To determine the pressure that gives Mg2Zn5O7 (R3m) a change in volume per atom of −7.0 % (within 0.3 %), I performed calculations with rigid-ion Morse in LAMMPS. The available data are limited to the settings 4, 8, 12 and 16 GPa.

The first run, at 8 GPa, gives −4.8 %.

The result exceeds the target. To learn which way to proceed, I ran a second calculation at 4 GPa, with the result −2.6 %.

The straight line through the previous two results meets the target near 12.0 GPa. I chose 12 GPa as the closest setting and obtained −6.8 %.

This lies within the tolerance of the target, so I end the search here, after three runs.

The table below lists all the runs described above, in the order in which I made them.

```
pressure (GPa),change in volume (%)
8,-4.8
4,-2.6
12,-6.8
```